Our target is a volume per atom of 23.32 Å³ for In2AsP (P3m1), within 0.30 Å³. We vary the share of In replaced by Ga and calculate each setting with PBE in CP2K. We restrict the search to 0, 16.7, 66.7, 83.3 and 100 %, since the setup allows runs at these settings only.

The first result is 22.43 Å³, at 100 %. At the outermost setting the first run gives a value that is too low. The remaining candidates all lie on one side, and the next run, with 66.7 %, gives 24.23 Å³. A straight line through the last two runs reaches the target at about 84 %. The nearest available setting is 83.3 %, and it gives 23.33 Å³. We meet the target of 23.32 Å³ at 83.3 %, with 23.33 Å³. This takes three runs altogether.